The target is a volume per atom of 23.6 Å³, with a tolerance of 0.6 Å³. The candidates are 14 crystals of four elements. The volume per atom comes from PBE+D3(BJ) calculations in VASP, one crystal at a time. The table below gives the known mean atomic mass of every candidate.

| candidate | structure | mean atomic mass (u) |
|---|---|---|
| TiSn2Se2S4 | C2/m | 63 |
| TiBeBi2O6 | P4mm | 57 |
| CaZn2CdBr8 | P-1 | 77 |
| Al4Te2SeS | P3 | 59 |
| InAgIBr | P3m1 | 107 |
| GeSn2Se4S2 | Cm | 77 |
| LiSbNF | R3m | 40 |
| Pt4Te3Se2S3 | P3m1 | 118 |
| AlB3PN3 | Cm | 17 |
| GaCuTeS | Pm | 73 |
| VMo3Se4S4 | P3m1 | 65 |
| HfTaSi2O8 | C2/m | 45 |
| InB5PN5 | Cm | 22 |
| TiSnTeS3 | P3m1 | 65 |

Earlier results for crystals of four elements show that a higher mean atomic mass mostly goes with a larger volume per atom. This guides the choice of candidates. First candidate: CaZn2CdBr8, with a volume per atom of 27.7 Å³. The result is above the target. The next candidate should have a lower mean atomic mass. TiSn2Se2S4, at 63 u, gives 22.1 Å³. This is too low. A crystal with a higher mean atomic mass is next: VMo3Se4S4, with 65 u. It gives 18.3 Å³. The result for VMo3Se4S4 moved away from the target, against the rule of thumb. The mean atomic mass is not all that counts. Since the value is too low, a crystal with a higher mean atomic mass is chosen next. This is GaCuTeS, with 73 u, and it gives 23.7 Å³. This crystal is the match. The search took four runs.